The task was to find a crystal with an estimated Vickers hardness of 9.1 GPa, within 0.5 GPa, among 12 crystals of two elements. Calculations used PET-OMAD-S in UPET, one crystal after another.

Earlier work had computed the bulk modulus for all candidates. The values follow.

| candidate | structure | bulk modulus (GPa) |
|---|---|---|
| Si7Ge3 | Imm2 | 81.10 |
| Ge3Sn | P-4m2 | 54.94 |
| GaAs | Pa-3 | 60.01 |
| Si5Sn3 | C2/c | 63.49 |
| Si7C | Amm2 | 100.05 |
| GaSb | zinc blende | 47.97 |
| GaP | wurtzite | 77.15 |
| Si7Sn | Amm2 | 78.83 |
| Si7Ge | P-43m | 84.92 |
| AlN | R3m | 194.65 |
| SiGe | P3m1 | 76.10 |
| SiC | P6_3mc | 212.85 |

For crystals of two elements, earlier data linked bulk modulus and estimated Vickers hardness. A higher bulk modulus mostly came with a higher estimated Vickers hardness. That guided which candidate we tried. First came Si5Sn3. Its estimated Vickers hardness was 4.8 GPa. That was too low. So a crystal with a higher bulk modulus came next: Si7C, with 100.05 GPa. It gave 9.0 GPa. This crystal met the target of 9.1 GPa. The search ended.